The question here is which of 11 films with (11-20) faces has an ionisation energy of 5.835 eV, within 0.080 eV. The ionisation energy is calculated for one candidate at a time with PBEsol in VASP 6.6.1. From earlier calculations, the band gap is available for every candidate. These values appear in the table that follows.

```json
[
  {"candidate": "MgCdSe2(11-20)", "crystal structure": "R-3m", "film": "3.9 Å", "band gap (eV)": 1.24},
  {"candidate": "Mg3Te2S(11-20)", "crystal structure": "P3m1", "film": "8.7 Å", "band gap (eV)": 2.42},
  {"candidate": "GaInSbN(11-20)", "crystal structure": "P3m1", "film": "7.8 Å", "band gap (eV)": 0.19},
  {"candidate": "InAgGe2O6(11-20)", "crystal structure": "R-3", "film": "10.4 Å", "band gap (eV)": 1.22},
  {"candidate": "Ge2Sn(11-20)", "crystal structure": "P-3m1", "film": "8.4 Å, H-capped", "band gap (eV)": 0.73},
  {"candidate": "ScBN2(11-20)", "crystal structure": "P3m1", "film": "9.1 Å", "band gap (eV)": 1.09},
  {"candidate": "MgS2(11-20)", "crystal structure": "R-3m", "film": "7.9 Å", "band gap (eV)": 1.15},
  {"candidate": "ZnGeAsP(11-20)", "crystal structure": "R3m", "film": "3.9 Å", "band gap (eV)": 1.11},
  {"candidate": "SiSn(11-20)", "crystal structure": "wurtzite", "film": "6.3 Å, H-capped", "band gap (eV)": 1.94},
  {"candidate": "CaAlCuSb2(11-20)", "crystal structure": "P3m1", "film": "8.8 Å", "band gap (eV)": 0.48},
  {"candidate": "SnC(11-20)", "crystal structure": "wurtzite", "film": "8.9 Å, H-capped", "band gap (eV)": 2.18}
]
```

Within films with (11-20) faces, earlier results show that the ionisation energy is mostly higher where the band gap is larger. This tendency guides the selection. For Ge2Sn(11-20), the first candidate, the ionisation energy comes out as 4.480 eV. With the value too low, MgCdSe2(11-20) follows, having a larger band gap of 1.24 eV. It gives 5.307 eV. Next comes SiSn(11-20), chosen for its larger band gap of 1.94 eV because the last result was too low, and it yields 5.039 eV. With SiSn(11-20), the result departs from the target rather than approaching it, so band gap does not account for everything. The search proceeds. Since the value is too low, a crystal with a larger band gap is chosen next. This is Mg3Te2S(11-20), with 2.42 eV, and it gives 5.830 eV. This crystal is therefore the one that was sought.